The task is to pick from 14 crystals that contain cerium the one whose formation energy is −1.01 eV/atom, to within 0.10 eV/atom. Each candidate in turn is calculated with SevenNet-l3i5, using SevenNet.

The table below shows the volume per atom of each candidate, as found in earlier calculations.

```
candidate           volume per atom (Å³)
Ce2CuO4 (I4/mmm)                   13.46
Ce2AsN (P3m1)                      24.94
Ce3ZrO8 (Pm-3m)                    13.02
CePt2Si2 (P4/nmm)                  17.86
Ce2LuScO6 (P3m1)                   14.00
CeAl2Ir2 (I4/mmm)                  18.42
BaCeO2F2 (R3m)                     16.97
CeGa3Pt (I-4m2)                    19.33
Ba2CeNbO6 (P4/mmm)                 16.26
KCeRu2O6 (P4/mmm)                  12.40
CeNO4 (I4_1/amd)                   11.99
CeAgSn (P6_3mc)                    25.56
Ce2HfO6 (P-3m1)                    12.67
CeIr3B (Pm-3m)                     15.72
```

A guide for crystals that contain cerium: when the volume per atom is larger, the formation energy is mostly higher. Earlier results show this. The first candidate is Ce2LuScO6. Its formation energy comes out as −3.35 eV/atom. The value is too low. Next comes Ce2AsN, whose volume per atom is larger, at 24.94 Å³. It gives −1.03 eV/atom. So this crystal is the one. The search took two runs.